Question: which of the 9 crystals of four elements has a minimum optical phonon frequency of 81 cm⁻¹, within 3 cm⁻¹? The minimum optical phonon frequency is calculated with PET-OMAD-S in UPET, one candidate at a time.

For each candidate, the bulk modulus is already available from earlier calculations:

| candidate | bulk modulus (GPa) |
|---|---|
| NbVCO (R3m) | 224 |
| Mg3Hg4Se5S2 (R3m) | 50 |
| CaLaAg4Ge4 (C2/m) | 79 |
| MgAgPdSn (F-43m) | 98 |
| Pb6Te3Se2S (C2/m) | 46 |
| Zr2Ge2SeS (P4mm) | 115 |
| Si2Ge2SnC (I-4m2) | 90 |
| Al3Ga2SbAs4 (R3m) | 60 |
| ZnCdAsCl (R3m) | 29 |

The choice is guided by earlier results for crystals of four elements, in which those with a higher bulk modulus mostly also have a higher minimum optical phonon frequency.

For NbVCO, the first candidate, the minimum optical phonon frequency is 212 cm⁻¹. Too high. Next candidate, lower in bulk modulus: MgAgPdSn (98 GPa), with 82 cm⁻¹. The target is 81 cm⁻¹, and this crystal meets it. Total: two runs.